The aim is a density of 4.34 g/cm³ (tolerance 0.01 g/cm³) for AlIn4P5 (R3m), to be reached by adjusting the biaxial strain in the (0001) plane. All runs are carried out with VASP at the PBE level. The available settings are restricted to -3, -2, -1 and 0 %.

The search is begun at 0 %, where 4.22 g/cm³ is found.

The current value being too low, the next setting is taken on the side indicated by the fact that stretching a crystal usually lowers its density. At -2 %, 4.34 g/cm³ is found. The tolerance is met, and no further runs are needed. In all, two runs were made.